The aim is to find the strain along [100] under uniaxial stress at which the mean nearest-neighbour distance of Si4Ge3C (Amm2) reaches 2.1649 Å, within 0.0006 Å. This is determined from PBEsol calculations in GPAW 26.7.0. The available settings are limited to -3, -1.5, 0, +1.5 and +3 %.

Starting at −3 %, the result is 2.1585 Å. So far the result is too low. It is known that stretching a crystal usually moves its atoms apart. This points to −1.5 % as the next setting, and it gives 2.1615 Å.

A linear estimate based on the last two runs gives roughly +0.2 %. The next run uses 0 %, nearest to that, and yields 2.1646 Å. The run at 0 % gives 2.1646 Å, which meets the target of 2.1649 Å after three runs.

The following table gives every run described above, in chronological order.

```
strain (%)  mean nearest-neighbour distance (Å)
−3                                       2.1585
−1.5                                     2.1615
0                                        2.1646
```